### Tuning the lattice parameter a of Ru (hcp) by pressure

Using tblite and GFN1-xTB, a series of runs was performed on Ru (hcp) to locate the pressure at which its lattice parameter a equals 2.67 Å within 0.01 Å. Only the following settings can be computed: 0, 4, 8 and 16 GPa.

A first calculation at 0 GPa gives a value of 2.73 Å. So far the value is too high. It is known that pressure usually shortens the lattice parameters. The search therefore continues with 8 GPa, and the result is 2.70 Å. From a linear estimate based on the last two runs, about 16.0 GPa is expected to give the target. The calculation is therefore run at 16 GPa and returns 2.67 Å. This result is close enough to the target, within the stated tolerance, and the search ends at this point.